# Search over strain along [0001] under uniaxial stress for a chosen volume per atom of KSnS2 (R-3m)

Question: at which strain along [0001] under uniaxial stress does the volume per atom of KSnS2 (R-3m) reach 24.86 Å³, within 0.01 Å³? I answer it with PBEsol calculations in GPAW. My calculations are restricted to 0, +1, +2 and +3 %, so the answer has to come from those runs.

At 0 % the first run gives 24.79 Å³. Stretching a crystal usually gives it more volume. With the current value too low, that points me to +2 %, and the run there gives 24.96 Å³. Drawing a straight line through the last two results, I expect the target near +0.8 %. I run the closest setting, +1 %, and get 24.87 Å³. The result matches the target of 24.86 Å³ closely enough, so I end the search.